This search looks for the biaxial strain in the (001) plane at which the volume per atom of Al6CoRhRu4 (P4mm) hits 13.02 Å³ to within 0.02 Å³, using PBEsol as implemented in GPAW. Runs are possible only at 0, +0.75, +1.5 and +2.25 %.

The first run, at 0 %, gives 12.95 Å³. The current result is too low. It helps to recall that stretching a crystal usually gives it more volume. Following that, we moved to +0.75 %, with a result of 13.07 Å³. Between the neighbouring settings 0 % and +0.75 % the result passes through 13.02 Å³, but neither run lands within the tolerance. The nearest is +0.75 % with 13.07 Å³. A straight line between the two results puts the crossing at about +0.44 %. No setting is found.